For ZrNb3B8 (P6/mmm), what share of Nb replaced by Ti gives a density of 4.905 g/cm³ within 0.090 g/cm³? Calculations with r2SCAN, done in VASP, will tell us. Runs were not possible at arbitrary settings. We could use 0, 33.3, 66.7 and 100 % and no others.

At 0 %, the starting point, the calculation yields 6.668 g/cm³. With the starting setting at one extreme and its result too high, the remaining options all lay in one direction. Following that direction, 33.3 % was run next and gave 6.107 g/cm³. We are closer but not there yet. Continuing in the same direction to 100 %, we find 4.927 g/cm³. The value is within the tolerance, which completes the search after three runs.